For ScNbO4 (Cmmm), we search for the strain along [100] under uniaxial stress that yields a band gap of 2.015 eV within 0.004 eV, running PBE+rVV10L calculations in VASP. A prior relaxation with PBE supplies the crystal structures for these calculations. We restrict the runs to -0.75, 0, +0.75 and +1.5 %, and no intermediate settings are computed.

The first run, at 0 %, gives 2.045 eV. The first value is too high, but the way down is not yet clear. A run at +1.5 % gives 1.986 eV. The linear estimate from the last two runs points to about +0.76 %. We run the nearest available setting, +0.75 %, and obtain 2.015 eV. This meets the target of 2.015 eV within the tolerance, so no further runs are needed.

The following table collects each run in turn, from first to last.

| strain (%) | band gap (eV) |
|---|---|
| 0 | 2.045 |
| 1.5 | 1.986 |
| 0.75 | 2.015 |